For MoS2 (single layer) I look for the biaxial strain in its plane at which the band gap comes to 1.86 eV, within 0.03 eV, using PBEsol calculations in GPAW. My calculations are limited to the following settings: -1.2, 0, +1.2 and +2.4 %.

I begin at 0 %, which gives 1.79 eV. The value is too low. With only one run I cannot yet tell in which direction to move, so I make a second run at +2.4 %, which gives 1.30 eV. The last step went the wrong way, so I try -1.2 %, on the other side. It gives 1.87 eV. This is close enough to the target of 1.86 eV, and the search ends after three runs.